# Searching crystals that contain sulfur for a target effective electron mass

Which of these 9 crystals that contain sulfur reaches an effective electron mass of 0.58 mₑ, to within 0.02 mₑ? To find out, we run r2SCAN calculations in VASP 6.6.1, one crystal after another. From earlier calculations, the minimum direct gap of every candidate is already known:

\begin{tabular}{lrr}
\hline
candidate & structure & minimum direct gap (eV) \\
\hline
CaAlInTe2S2 & C2 & 2.80 \\
Hf2SN2 & P-3m1 & 2.32 \\
Ge2Sb2Te3S2 & Cm & 0.43 \\
ZnAlPS & R3m & 2.62 \\
AlCuS2 & R-3m & 2.32 \\
K5CuS3 & P-62m & 0.90 \\
BeCd2SeS2 & Imm2 & 2.06 \\
KBiS2 & R-3m & 2.10 \\
ZnCd3S4 & Pm & 1.74 \\
\hline
\end{tabular}

In earlier results for crystals that contain sulfur, the effective electron mass was mostly larger where the minimum direct gap was larger. We use that to pick the next candidate.

For KBiS2, the first candidate, we get 0.27 mₑ.

Since we fell short, the next choice is CaAlInTe2S2, with a larger minimum direct gap of 2.80 eV. Its result is 0.76 mₑ.

A linear estimate from the last two results points to a minimum direct gap of roughly 2.54 eV. We take ZnAlPS, at 2.62 eV the nearest one left, and obtain 0.37 mₑ.

Summary of the search: the results so far, together with the rule that steered it, place the wanted minimum direct gap between 2.62 eV and 2.80 eV. None of the candidates left untried falls within those bounds, so the search ends with no match. The closest value came from CaAlInTe2S2, at 0.76 mₑ.